## The density of Ta2O5 (C2/c) as we varied the share of Ta replaced by V

The question was at which share of Ta replaced by V the density of Ta2O5 (C2/c) would reach 5.5 g/cm³, within 0.2 g/cm³, and we answered it with PBEsol calculations in the unnamed code. Only the settings 0, 25, 50, 75 and 100 % are admissible for the calculations.

We started at 100 % and got 4.3 g/cm³.

That first run, at the outermost setting, gave a value that was too low. Nothing lay past it, so we went the other way to 50 %, and the result was 6.7 g/cm³.

From the last two runs, a linear estimate gave about 75 %. We could not run exactly there, so we took 75 % and got 5.5 g/cm³.

This was close enough to 5.5 g/cm³, so no further runs were needed.